### Searching crystals of four elements for a chosen minimum direct gap

Among 10 crystals of four elements, one was sought with a minimum direct gap of 2.26 eV, within 0.07 eV. The TPSS calculations, run in VASP, took one candidate at a time. The calculations started from structures that had already been relaxed with r2SCAN. For each candidate, the mean atomic mass was known beforehand:

```
candidate   structure  mean atomic mass (u)
CsCSN            Pnma                  47.7
BaTi2PbO6        Pmm2                  53.6
Cd2SnPb2S5        R3m                  91.8
ZnCd5Se3S3       P3m1                  80.0
Ba2LuTaO6      P4/mmm                  72.7
BaSn2PbO6        Pmm2                  67.8
SrCaTi2O6      P4/mmm                  31.9
Hf2TaIrO8        Cmm2                  71.5
Ta2NbVO10          Pm                  47.6
ZnGa2GeN4       I-42m                  41.7
```

Among crystals of four elements, a higher mean atomic mass had mostly gone together with a smaller minimum direct gap in earlier results. The search made use of this. Hf2TaIrO8 was calculated first. Its minimum direct gap came to 1.05 eV. The result fell short, so a crystal with a lower mean atomic mass came next. BaTi2PbO6, at 53.6 u, gave 2.25 eV. The match was close enough to 2.26 eV, and the search among the crystals ended with this one.